We look for an electron affinity of 4.6 eV, within 0.1 eV, among 12 single layers. Each candidate is calculated in turn with HSE06 in VASP 6.6.1. Before these calculations, the structures had been relaxed with PBEsol.

For each candidate, the band gap is already available from earlier work. The table lists them.

| candidate | band gap (eV) |
|---|---|
| RbF | 6.2 |
| CoF2 | 5.1 |
| Na2ReI4Br2 | 2.5 |
| Bi2Sb2Te5S | 1.1 |
| Zr2HfSe6 | 1.1 |
| MgHgCl4 | 4.2 |
| InBiTeSe2 | 0.2 |
| Mg3BrCl5 | 7.0 |
| Zr2SeS3 | 1.5 |
| BiSb3Se6 | 1.0 |
| AlPS4 | 3.2 |
| CdSnAs2S6 | 2.0 |

To choose among the candidates, we use what earlier results show for single layers: a larger band gap mostly comes with a smaller electron affinity.

The first candidate is BiSb3Se6, with an electron affinity of 4.8 eV.

The result is too high. We move to a crystal with a larger band gap, Zr2SeS3 (1.5 eV), which gives 5.1 eV.

Contrary to the rule of thumb, Zr2SeS3 lands further from the target. The band gap is clearly not all that counts. We continue. Since the value lies above the target, we take Na2ReI4Br2, whose band gap is larger at 2.5 eV. Its result is 4.6 eV.

That matches the target 4.6 eV within the tolerance, and the search ends after three runs.